### A screen of crystals of space group Pnnm for a chosen Young's modulus

Using MACE-MPA-0 in MACE, the Young's modulus was computed candidate by candidate to find, among 11 crystals of space group Pnnm, one at 36.9 GPa within 4.0 GPa. For each candidate, the volume per atom had been obtained in earlier calculations. These values are shown below.

```
candidate	volume per atom (Å³)
CuPdSn2	20.1
InSe	28.8
InTe	33.9
CoNiSn2	17.4
LaAuO2	17.4
CuPtSn2	20.1
MgSi2B2	13.3
MgNb2S4	18.0
Co2C	9.2
LaAuS2	25.8
LaAuSe2	28.8
```

Candidates were chosen according to earlier findings for crystals of space group Pnnm, in which a larger volume per atom mostly accompanied a lower Young's modulus.

The calculation for CuPtSn2, the first candidate, yielded 88.8 GPa.

This result was too high, so a crystal with a larger volume per atom was taken next: InSe, with 28.8 Å³, gave 29.2 GPa.

This result was too low, so a crystal with a smaller volume per atom was taken next: LaAuS2, with 25.8 Å³, gave 40.2 GPa.

This value fell within the tolerance, so the crystal was accepted and the search was concluded.